Calculations with PET-OMat-S+D3(BJ) in UPET were used to determine at which strain along [111] under uniaxial stress the mean nearest-neighbour distance of InAs (zinc blende) comes to 2.632 Å, within 0.001 Å. Runs are available at -1.5, -0.75, 0, +0.75 and +1.5 % and at no other settings, which means the setting in question can only be one of these.

The search begins at 0 %, where the result is 2.648 Å. It is known that stretching a crystal usually moves its atoms apart. With the current value too high, this pointed the search toward −1.5 %, and the run there gave 2.632 Å. The result is within the tolerance of the target, which concludes the search.